The question addressed here is what biaxial strain in the (001) plane gives HfTi3N4 (Cmmm) a mean nearest-neighbour distance of 2.0606 Å, allowing a deviation of 0.0020 Å. It is answered by calculations with GFN1-xTB in tblite. The setting may take the values -1, 0, +1 and +2 % and no others.

The value obtained at 0 %, the starting point, is 2.0752 Å. The result up to this point is too high. Given that stretching a crystal usually moves its atoms apart, the setting -1 % is taken next, and it gives 2.0613 Å. This value meets the target within the tolerance, and the search is therefore complete.